There are 8 crystals that contain nickel. We need one with a Debye temperature of 360.7 K within 5.0 K. Each candidate is run separately with PBE in VASP 6.6.1. Earlier calculations give the mean nearest-neighbour distance of each candidate:

| candidate | structure | mean nearest-neighbour distance (Å) |
|---|---|---|
| Ni3Pd | Cu3Au type | 2.577 |
| GaNi3 | Cu3Au type | 2.535 |
| Ti2NiPtSi2 | Pmc2_1 | 2.434 |
| AlNiCu2 | P3m1 | 2.505 |
| Fe2Ni9Pt | P-3m1 | 2.494 |
| NiPdBi2 | P-3m1 | 2.763 |
| Ti4Ni3PtSi4 | P-43m | 2.433 |
| NiRuSi2 | P4/mmm | 2.479 |

The choice follows a trend seen in earlier results. For crystals that contain nickel, those with a larger mean nearest-neighbour distance mostly have a lower Debye temperature.

Start: Fe2Ni9Pt, with a Debye temperature of 443.3 K. Too high. Next is a crystal with a larger mean nearest-neighbour distance: Ni3Pd, at 2.577 Å. It gives 422.5 K. Too high, so we look for a larger mean nearest-neighbour distance. NiPdBi2 has 2.763 Å. It gives 194.0 K. Search closed. Based on the results so far and the search rule, the target crystal should have a mean nearest-neighbour distance between 2.577 Å and 2.763 Å. No untried candidate falls in that range. The closest result was that of Ni3Pd, at 422.5 K.